# Search among films that contain molybdenum for a target density of states near the Fermi level

The task is to find which of 14 films that contain molybdenum has a density of states near the Fermi level of 0.84 states/eV per atom, to within 0.02 states/eV per atom. The density of states near the Fermi level is calculated for one candidate at a time with PBE in Quantum ESPRESSO.

The mean nearest-neighbour distance of each candidate is known from earlier calculations and is listed below.

| candidate | crystal structure | film | mean nearest-neighbour distance (Å) |
|---|---|---|---|
| Mo5P4C(10-10) | – | 14 Å, C at the surface | 2.3596 |
| WMoSi2Ge2(010) | Cmmm | 8.1 Å | 2.5597 |
| TaMo(010) | – | 9 Å, Ta at the surface | 2.7370 |
| MoSi(001) | P2_13 | 4.9 Å | 2.4680 |
| WMo2(001) | Fmmm | 13.4 Å | 2.6914 |
| RuMo(11-20) | WC type | 9.7 Å | 2.6071 |
| TiNb2MoN4(11-20) | P-6m2 | 7.3 Å | 2.0877 |
| MoC(11-20) | WC type | 5.8 Å | 2.0903 |
| Ta3Mo3C2N4(10-10) | – | 8 Å, C at the surface | 2.1325 |
| ZrMoN2(11-20) | P-6m2 | 4.5 Å | 2.0548 |
| ZrHf2MoC4(010) | C2/m | 6.5 Å | 2.1133 |
| Ta2W2Mo(110) | I4mm | 9.1 Å | 2.7052 |
| MoN(10-10) | P6_3/mmc | 9.9 Å | 2.1278 |
| Zr2HfMoC4(010) | Cm | 4.9 Å | 2.1326 |

For films that contain molybdenum, previous results indicate that the density of states near the Fermi level is mostly higher where the mean nearest-neighbour distance is larger. The choice of the next candidate follows this trend.

1. The first candidate is Zr2HfMoC4(010), with a density of states near the Fermi level of 0.45 states/eV per atom.
2. This is below the target, so a crystal with a larger mean nearest-neighbour distance was chosen next: WMo2(001), whose mean nearest-neighbour distance is 2.6914 Å. It gives 0.77 states/eV per atom.
3. The value falls short of the target. We therefore moved to TaMo(010), whose mean nearest-neighbour distance is larger at 2.7370 Å, and obtained 0.83 states/eV per atom.

This crystal fits the target, and the search stops here.